Problem: at which strain along [100] under uniaxial stress does the volume per atom of ZnGeN2 (P2_1/c) reach 12.07 Å³, within 0.01 Å³? We answer this with calculations using PET-MAD-S 1.6 in UPET. The calculations are limited to the settings -1, 0, +1 and +2 %.

The first run is at 0 %. It gives 11.95 Å³.

The value so far is too low. We know that stretching a crystal usually gives it more volume. This tells us which side to search. The next setting is +2 %, and it gives 12.07 Å³. This is within the tolerance. The search ends here.